The pressure is varied until the calculated mean nearest-neighbour distance of Pd4SiGe3 (Pm) comes within 0.0030 Å of 2.4367 Å. All runs use LDA in SIESTA. Results may be obtained at 0, 5, 10 and 20 GPa, but not at intermediate or other settings.

The initial run is made at 0 GPa and gives 2.4638 Å. At this stage the result was too high. It is known that pressure usually brings the atoms closer together. Accordingly, the search moved to 10 GPa, where the calculated value was 2.4362 Å. As this is within the tolerance of the target value, no further runs were made. The search required two runs. An interpolation between the runs gives about 9.82 GPa for exactly 2.4367 Å.